This search covers 10 crystals that contain lead. We seek a bulk modulus of 46.00 GPa within 5.00 GPa. Each candidate is calculated in turn with PBE in GPAW 26.7.0.

Known values of mean nearest-neighbour distance from earlier calculations:

| candidate | mean nearest-neighbour distance (Å) |
|---|---|
| PbSnS2 (P4/mmm) | 2.9597 |
| Cs2GePbI6 (P4/m) | 3.2487 |
| PbSb (rock salt) | 3.1808 |
| MoPbO3 (cubic perovskite) | 2.1753 |
| BaSrPb6 (Fm-3m) | 3.6017 |
| Sc3PbSe4 (Pm-3m) | 2.8424 |
| TlPbI3 (cubic perovskite) | 3.4327 |
| SiPbC2 (P6_3mc) | 1.9837 |
| Sr2HfPbO6 (Fm-3m) | 2.2559 |
| CsPbI3 (cubic perovskite) | 3.4680 |

In earlier results for crystals that contain lead, a lower bulk modulus mostly comes with a larger mean nearest-neighbour distance. Candidates are chosen with this in mind.

A first calculation, for CsPbI3, gives 14.87 GPa. Below the target, the search moves to a smaller mean nearest-neighbour distance and takes PbSb (3.1808 Å). This gives 43.29 GPa. This is the crystal sought. In total, two runs were made.